A maximum zone-centre phonon frequency without LO shift target and a screen of crystals that contain indium

Here the task is to pick, out of 16 crystals that contain indium, one whose maximum zone-centre phonon frequency without LO shift is 567 cm⁻¹, within 20 cm⁻¹. Each candidate is run separately with PET-OMat-S in UPET 0.3.1. Here is the mean nearest-neighbour distance for each candidate, taken from earlier calculations:

| candidate | structure | mean nearest-neighbour distance (Å) |
|---|---|---|
| InAgSe2 | P4/nmm | 2.7603 |
| AlGa4InP6 | Cm | 2.3937 |
| Be3InAs2P | P-6m2 | 2.3213 |
| InCuAu2 | I4/mmm | 2.8786 |
| In2Ni3Ag3 | Pm | 2.6948 |
| In2Au9Sn | P-3m1 | 2.9757 |
| AlGaInSb3 | P6_3mc | 2.7278 |
| ErYInCd | F-43m | 3.2343 |
| LuIn3C3 | P6_3/mmc | 2.3180 |
| In7As3P4 | R3m | 2.6020 |
| Ga3InSbP3 | Pmm2 | 2.4577 |
| Ti3Mn3InAs | Amm2 | 2.5638 |
| ScAlInN3 | I4mm | 2.0857 |
| InAgAu3 | P3m1 | 2.7896 |
| In3Co2Ni | P-3m1 | 2.7069 |
| InBi | P4/nmm | 3.1698 |

For crystals that contain indium, earlier results suggest that a larger mean nearest-neighbour distance usually comes with a lower maximum zone-centre phonon frequency without LO shift, so the choice follows that trend.

First up is InAgAu3, which gives 140 cm⁻¹.

The value falls short, so the choice falls on ScAlInN3, which has a smaller mean nearest-neighbour distance of 2.0857 Å. It gives 688 cm⁻¹.

From a linear estimate, the target should be near a mean nearest-neighbour distance of 2.2411 Å. Among the remaining crystals, LuIn3C3 (2.3180 Å) is closest and gives 574 cm⁻¹.

It falls within the tolerance, so the crystal has been found.